To find the pressure at which BaSnN3 (cubic perovskite) has a maximum zone-centre phonon frequency without LO shift of 677.4 cm⁻¹ (within 3.0 cm⁻¹), calculations were run with r2SCAN using VASP. The data set contains runs for 0, 1.5, 3 and 6 GPa, and for no other settings.

At 0 GPa, the first calculation gives 644.9 cm⁻¹. The first run used a setting at one end of the available range, and its value came out too low. Only settings on one side of it remain, so the next run uses 1.5 GPa. It gives 661.5 cm⁻¹. A linear estimate from the last two runs gives about 2.9 GPa. The next run is therefore at 3 GPa, the nearest available setting, and the result is 677.4 cm⁻¹. This meets the target of 677.4 cm⁻¹ within the tolerance. The search took three runs in total.